**A search for a set band gap across crystals of space group P-4m2**

Among 8 crystals of space group P-4m2, we look for one whose band gap equals 1.71 eV within 0.07 eV. ABINIT calculates the band gap at the revPBE level for one candidate at a time. The structures are relaxed with PBE first and then used as they are.

Each candidate's mean atomic mass is already known and appears below.

| candidate | mean atomic mass (u) |
|---|---|
| ZnSnN2 | 53.03 |
| MgSnN2 | 42.76 |
| HfTiO4 | 48.39 |
| HfSnO4 | 60.20 |
| GaInAs2 | 83.60 |
| GaAlP2 | 39.66 |
| CdSnN2 | 64.78 |
| HfGeO4 | 52.52 |

Earlier results for crystals of space group P-4m2 show that a higher mean atomic mass mostly goes with a smaller band gap. This guides the choice of the next candidate.

First, MgSnN2 yields 0.84 eV. The value undershoots, so we select GaAlP2, whose mean atomic mass of 39.66 u is lower. This gives 1.70 eV. This crystal fits the target of 1.71 eV, and the search stops here.